This section searches 11 crystals of space group R-3m for an elastic constant C44 of 40 GPa ± 1 GPa. Calculations use PET-OMAD-S in UPET, one candidate at a time. Table: mean nearest-neighbour distance per candidate, from earlier calculations.

\begin{tabular}{lr}
\hline
candidate & mean nearest-neighbour distance (Å) \\
\hline
Bi4S3 & 2.87 \\
MgHfAs2 & 2.71 \\
CsLaSe2 & 3.17 \\
BaPb3Se2S2 & 3.04 \\
RbBiS2 & 2.95 \\
CoPdO2 & 1.91 \\
MgCdSe2 & 2.76 \\
GaInSb2 & 2.89 \\
Mg4ZnSb & 2.75 \\
CsYS2 & 2.91 \\
NiCu & 2.47 \\
\hline
\end{tabular}

In earlier results for crystals of space group R-3m, mean nearest-neighbour distance and elastic constant C44 mostly move in opposite directions: a larger mean nearest-neighbour distance means a lower elastic constant C44. This informs which candidate is tried.

For CoPdO2, the first candidate, the calculation gives 53 GPa. This is too high, so a crystal with a larger mean nearest-neighbour distance is next: NiCu, with 2.47 Å. It gives 60 GPa. With NiCu, the search moved away from the target, showing that mean nearest-neighbour distance is not all that counts. Since the value is above the target, BaPb3Se2S2 is chosen for its larger mean nearest-neighbour distance (3.04 Å). Result: 40 GPa. This crystal is the one that was looked for.